This workflow searches 13 crystals of space group C2/m for a mean nearest-neighbour distance of 3.016 Å, accepting results within 0.040 Å. Each candidate is calculated in turn with PBEsol in GPAW.

Each candidate's mean atomic mass has already been determined and is shown in the following table.

| candidate | mean atomic mass (u) |
|---|---|
| InCuF4 | 42.4 |
| Si3Sn2 | 64.3 |
| Al2Cu | 39.2 |
| In2ICl | 98.0 |
| FeRuBi2O6 | 67.1 |
| Sb4N3F3 | 58.6 |
| Ta5WC6 | 96.7 |
| Pb4Te2SeS | 149.4 |
| Pd2RhIr | 127.0 |
| Ge3Te2Se | 92.0 |
| In2Sn | 116.1 |
| Li9Al4 | 13.1 |
| W3MoSi8 | 72.7 |

The search draws on a trend seen in earlier results for crystals of space group C2/m, where a higher mean atomic mass mostly comes with a larger mean nearest-neighbour distance.

We begin with Si3Sn2, which gives 2.449 Å. The last result is short of the target, so the search moves to In2Sn, which has a higher mean atomic mass (116.1 u). It returns 3.284 Å. From the last two results, a linear estimate places the target at about 99.5 u in mean atomic mass. Among those left, In2ICl is nearest, with 98.0 u, and returns 3.005 Å. With this result inside the tolerance, the crystal sought has been found.